Using PBEsol in GPAW 26.7.0, we look for the pressure at which WGe2 (I4/mmm) has a lattice parameter c of 8.1754 Å, give or take 0.0030 Å. The settings we can compute are limited to 0, 1.5, 3 and 4.5 GPa.

Our first run is at 3 GPa and gives 8.1561 Å. The value so far is too low. Since pressure usually shortens the lattice parameters, the next setting to try is 0 GPa, which gave 8.1964 Å.

From a straight line through the two latest points, the target should lie near 1.6 GPa. At 1.5 GPa, the nearest available setting, we get 8.1758 Å. We have our answer: 1.5 GPa, with a result of 8.1758 Å. That took three runs.